For Sc2GaInO6 (P-3m1), the biaxial strain in the (0001) plane is varied until the density is within 0.01 g/cm³ of 4.88 g/cm³. All runs use MACE-MPA-0+D3(BJ) in MACE 0.3.16. The data set contains runs at -1.6, -0.8, 0, +0.8 and +1.6 % and at no other settings.

Starting value: 5.03 g/cm³ at −0.8 %. Value so far: too high. Physically, stretching a crystal usually lowers its density. The search therefore moves to 0 %, with the result 4.98 g/cm³. A linear estimate based on the last two runs gives +1.60 %. The closest available setting is +1.6 %. It yields 4.88 g/cm³. The result matches 4.88 g/cm³ within the tolerance. The search ends after three runs.